### Screening of crystals of space group R3m by formation energy

A crystal with a formation energy of -0.45 eV/atom, to within 0.03 eV/atom, is to be found among 12 crystals of space group R3m. Each candidate is calculated in turn with r2SCAN in VASP 6.6.1.

Values of the mean nearest-neighbour distance from earlier calculations are given below for all candidates.

\begin{tabular}{lr}
\hline
candidate & mean nearest-neighbour distance (Å) \\
\hline
Hg7Se3S4 & 2.598 \\
Al4As3P & 2.422 \\
GeTe & 2.815 \\
ZrHfCN & 2.293 \\
ZnAlPS & 2.317 \\
TiMoSiC & 2.245 \\
MgHgTeSe & 2.692 \\
KAsCO & 1.753 \\
GaIn4As5 & 2.585 \\
AlIn4Sb5 & 2.785 \\
In4BiSbP2 & 2.643 \\
AlAuSe2 & 2.438 \\
\hline
\end{tabular}

In the earlier results for crystals of space group R3m, the formation energy was mostly higher for crystals whose mean nearest-neighbour distance is larger. This trend guided the order in which candidates were examined.

In4BiSbP2 is calculated first. A formation energy of -0.18 eV/atom is obtained. With the result too high, AlAuSe2 is taken next, as its mean nearest-neighbour distance of 2.438 Å is smaller. It gives -0.43 eV/atom. The target -0.45 eV/atom is thereby met, so this crystal was taken as the one looked for.